We searched 11 crystals of three elements for one with a minimum direct gap of 6.70 eV, within 0.20 eV. Each candidate was calculated in turn with HSE06 in VASP 6.6.1. We took the structures from earlier relaxations with PBE.

For each candidate, the table gives the known mean atomic mass.

| candidate | structure | mean atomic mass (u) |
|---|---|---|
| LaTaO4 | P-4m2 | 64.0 |
| Cd2SeS | R3m | 84.0 |
| MoTeO6 | P4mm | 39.9 |
| Rb2SnF6 | P-3m1 | 44.8 |
| Cd4Te3Se | P-43m | 113.9 |
| Al3InSb4 | Pmm2 | 85.4 |
| Zr3HfO8 | Immm | 48.3 |
| ZrSi3O8 | P3 | 25.3 |
| K3As5O9 | P31m | 37.4 |
| SrZn2As2 | P-3m1 | 73.6 |
| Cd5TeSe4 | I-4m2 | 100.6 |

Among crystals of three elements, a higher mean atomic mass mostly goes with a smaller minimum direct gap, according to earlier results. This trend guided the search.

For LaTaO4, the first candidate, the minimum direct gap is 4.09 eV.

The result falls short of the target. K3As5O9, with its lower mean atomic mass of 37.4 u, gives 4.22 eV.

The value is too low. The next candidate, ZrSi3O8, has a lower mean atomic mass of 25.3 u and gives 6.75 eV.

The result lies within the tolerance. This crystal is the one sought for a target of 6.70 eV, found after three runs.